The search runs over 14 crystals that contain lead. The target effective electron mass is 0.97 mₑ, within 0.03 mₑ. One candidate at a time gets a PBEsol calculation in Quantum ESPRESSO 7.5.

We start from what earlier calculations give us. That is the minimum direct gap of every candidate, listed below.

```
candidate   structure  minimum direct gap (eV)
Zr2SiPbO8       I-4m2                    2.210
La2SnPbO6         R-3                    2.863
Si3PbC4            Cm                    1.567
GePbSeS        Pmc2_1                    0.908
LaNbPb2O6        Pmm2                    2.001
ZnPb3Se2S2       P3m1                    1.430
TiSnPb2O6         R3m                    2.681
Zn4PbSeS4         R3m                    1.244
CdPbTe2         P-4m2                    1.157
Pb5Se4S           R3m                    1.056
PbCl2        fluorite                    3.864
ZnPb3Se4         P3m1                    1.225
Si2PbN4            Pm                    0.801
Mg2PbTe2Se         Cm                    1.459
```

Here is a rule of thumb for crystals that contain lead. When the minimum direct gap is larger, the effective electron mass is mostly larger, too. Earlier results support this, and we use it to choose.

We start with Si3PbC4. The result is 0.46 mₑ. That is too low. So we want a crystal whose minimum direct gap is larger. We take La2SnPbO6, with a minimum direct gap of 2.863 eV. It gives 0.96 mₑ. That result falls inside the tolerance. The search ends here with this crystal, after two runs.